**Screening crystals of space group P31m that contain sulfur for a target formation energy**

I want to find which of the 15 crystals of space group P31m that contain sulfur reaches a formation energy of −0.35 eV/atom, within 0.03 eV/atom. To answer this I calculate one candidate at a time with PBE in VASP 6.6.1. Known values of the mean atomic mass for all candidates:

```
candidate      mean atomic mass (u)
Cd6Te3SeS2                      100
ZnCd5S6                          68
Mg3Cd3SeS5                       54
Mg2Zn3CdSe3S3                    58
Mg3Cd3TeSe2S3                    66
NaLi2Ga3Se3S3                    48
Ge6Sn3Te3SeS5                    79
K6SO5                            29
Mg3Cd3Se5S                       70
Na2SO                            24
Ca2Mg2CdCuS6                     41
Mg3Cd3TeS5                       58
Pb6Te3SeS2                      147
Cd3Hg3Te2SeS3                   114
Mg3Cd3Te2SeS3                    70
```

I picked the candidate using earlier results for crystals of space group P31m that contain sulfur, where the formation energy is mostly higher when the mean atomic mass is higher.

Starting with Mg3Cd3SeS5, I obtain a formation energy of −1.01 eV/atom.

Below the target, so next comes Cd3Hg3Te2SeS3, whose mean atomic mass is higher at 114 u. It gives −0.34 eV/atom.

That is within tolerance of the target, so this is the crystal the search was for.